### Finding a crystal with a wanted density among crystals of space group P-6m2

I searched 8 crystals of space group P-6m2 for a density of 4.398 g/cm³, allowing 0.300 g/cm³. The calculations were made with r2SCAN in VASP, one candidate after another.

Below is the mean atomic mass of every candidate, which did not need to be calculated:

```
candidate  mean atomic mass (u)
Cs2SnPCl                     90
HfIn2CdO6                    62
Ta3Nb5N8                     70
HfWC2                        97
GeSnO4                       43
Nb5MoN6                      54
Na2TaZnO4                    45
SrIr2PbO6                    78
```

The search was guided by a trend seen in earlier results for crystals of space group P-6m2, namely that a higher mean atomic mass mostly comes with a higher density.

Starting with HfWC2, I obtained a density of 12.178 g/cm³.

That is too high, so I took a crystal with a lower mean atomic mass next: GeSnO4, with a mean atomic mass of 43 u. It gave 2.878 g/cm³.

The last two results, taken on a straight line, point to a mean atomic mass of about 52 u. With 54 u, Nb5MoN6 comes nearest of the remaining candidates, and its result was 8.306 g/cm³.

Joining the last two results by a straight line suggests a mean atomic mass of about 46 u. I took Na2TaZnO4 (45 u), the nearest of those left, and obtained 5.388 g/cm³.

I regret that the search ended without finding a crystal that meets the requirement. By the rule that guided it and by the results obtained, the mean atomic mass of the wanted crystal should fall between 43 u and 45 u. No untried candidate lies in that interval. Of all the crystals computed, Na2TaZnO4 came closest, with 5.388 g/cm³.